Here we look for the pressure at which the lattice parameter a of Mo3Sb2 (R-3m) equals 5.712 Å, within 0.009 Å, based on PET-OMAD-S calculations in UPET 0.3.1. Runs are available only at the following settings: 0, 3, 6 and 9 GPa.

The first run, at 0 GPa, gives 5.730 Å. Going to 3 GPa is the natural next step, because the value is too high and pressure usually shortens the lattice parameters. The run at 3 GPa gives 5.686 Å. The search ends without a match. Settings 0 GPa and 3 GPa are neighbours, and the target of 5.712 Å falls between their results, yet both miss the tolerance. The nearer one is 0 GPa, which gives 5.730 Å. Drawing a straight line between the two results puts 5.712 Å at roughly 1.2 GPa.